# Formation energy across crystals that contain arsenic: locating a target value

Among 10 crystals that contain arsenic, we seek one whose formation energy is -0.44 eV/atom within 0.01 eV/atom, calculating candidates one by one with PET-MAD-S 1.6 in UPET 0.3.1.

The table gives the known mean atomic mass of every candidate.

```
candidate    structure  mean atomic mass (u)
Al2Ga2SbAs3       Fmm2                    67
Ga3AlAs4            Cm                    67
CdAs          wurtzite                    94
LaZn3As2P        P-6m2                    74
In6SbAs2P3        P31m                    88
Al5InSbAs5          Pm                    62
Al4SbAs2P         Pmm2                    51
Hg2As3I           C2/c                   125
Al3AsP2         C222_1                    36
In8AsP7             Cm                    76
```

Among crystals that contain arsenic, a higher mean atomic mass mostly goes with a higher formation energy, according to earlier results. The search uses this trend to pick the next candidate.

For Al4SbAs2P, the first candidate, the result is -0.52 eV/atom.

Since the result falls short of the target, the next choice is Al2Ga2SbAs3, whose mean atomic mass of 67 u is higher. It yields -0.44 eV/atom.

The search therefore ends here, with this crystal as the one sought.